## A screen of crystals that contain barium for a chosen mean nearest-neighbour distance

Among 12 crystals that contain barium, we look for a mean nearest-neighbour distance of 3.04 Å, give or take 0.04 Å. The candidates are calculated one after another using LDA in SIESTA. The table below gives the known mean atomic mass of each candidate.

```json
[
  {"candidate": "Ba2MgWSe6", "structure": "Fm-3m", "mean atomic mass (u)": 95.7},
  {"candidate": "Ba2CdTeS6", "structure": "I4/m", "mean atomic mass (u)": 70.7},
  {"candidate": "BaSn2Sb2", "structure": "P-3m1", "mean atomic mass (u)": 123.7},
  {"candidate": "BaMg3O4", "structure": "Pm-3m", "mean atomic mass (u)": 34.3},
  {"candidate": "Ba3Zr2O7", "structure": "I4/mmm", "mean atomic mass (u)": 58.9},
  {"candidate": "BaHf2PbO6", "structure": "P4/mmm", "mean atomic mass (u)": 79.8},
  {"candidate": "Ba3SeS2", "structure": "P-3m1", "mean atomic mass (u)": 92.5},
  {"candidate": "BaNbO3", "structure": "cubic perovskite", "mean atomic mass (u)": 55.6},
  {"candidate": "K5Ba2Sb3", "structure": "I4/mmm", "mean atomic mass (u)": 83.5},
  {"candidate": "Ba3Ta2PbO9", "structure": "P-3m1", "mean atomic mass (u)": 75.0},
  {"candidate": "BaLiF3", "structure": "cubic perovskite", "mean atomic mass (u)": 40.3},
  {"candidate": "BaCaLi2H6", "structure": "Fm-3m", "mean atomic mass (u)": 19.7}
]
```

Earlier results give us a hint for crystals that contain barium. Those whose mean atomic mass is higher mostly have a mean nearest-neighbour distance that is larger, so we pick candidates with that in mind.

For BaCaLi2H6, the first candidate, we obtain 2.03 Å. With the result below the target, the next choice is BaHf2PbO6, which has a higher mean atomic mass of 79.8 u. Its result is 2.21 Å. The value falls short, so we look for a higher mean atomic mass. BaSn2Sb2 has 123.7 u and gives 3.05 Å. That lies close enough to 3.04 Å, so this is the crystal the search was meant to find.